Finding the biaxial strain in the (001) plane that gives BaZr2PbO6 (Pmm2) a chosen in-plane stress

The in-plane stress of BaZr2PbO6 (Pmm2) is to reach -8.610 GPa within 0.800 GPa. The biaxial strain in the (001) plane needed is found by calculations with LDA in VASP. Runs are possible only at -3, -1.5, +1.5 and +3 %.

Starting at +1.5 %, the result is 4.337 GPa. -1.5 % comes next, because the value is too high and more stretching needs more tensile stress. It yields -4.327 GPa. A straight line through the last two results points to about -3.0 %. The nearest setting, -3 %, gives -8.096 GPa. That matches -8.610 GPa within tolerance, and the search stops here, after three runs.